The target is a minimum direct gap of 2.688 eV for YGaIn2O6 (R3), with a tolerance of 0.005 eV. The strain along [1-100] under uniaxial stress is varied, and each setting is calculated with r2SCAN in the unnamed code. Before these calculations, the structures had been relaxed with PBE. Only the values -2, -1, 0, +1 and +2 % can be sampled in the calculations.

We start at +1 %. The result is 2.730 eV. The result is above the target. A single run cannot show the direction, so the next run is at +2 %. It gives 2.687 eV. The result is within the tolerance, so the search stops. In total we made two runs. Between the runs, an interpolation puts the exact value of 2.688 eV at about +1.98 %.